This search finds the biaxial strain in the (0001) plane that gives KNbO3 (R3m) a minimum direct gap of 3.16 eV, within 0.02 eV. Each run is a PBEsol calculation in the unnamed plane-wave code. The accessible settings are limited to -2, -1, 0, +1 and +2 %.

Starting at -2 %, the value is 2.83 eV. The opening run, at an extreme setting, gave too low a value. That leaves settings on a single side. Next is 0 %, with a result of 3.05 eV. By a linear estimate the target lies at about +1.0 %. The run at +1 %, the nearest setting, gives 3.16 eV. This is within the tolerance, so the search ends.